In this exercise, the biaxial strain in the (0001) plane is varied until the volume per atom of Ti4CN3 (R-3m) equals 9.353 Å³ within 0.010 Å³. The values are calculated with PBEsol using VASP. The admissible settings for a run are -0.75, 0, +0.75 and +1.5 %. No other values can be treated.

At +0.75 %, the initial run gives 9.550 Å³. As the value found so far is too high and stretching a crystal usually gives it more volume, the search continues with −0.75 %. The result at this setting is 9.356 Å³. This value is close enough to 9.353 Å³, and the search is complete after two runs.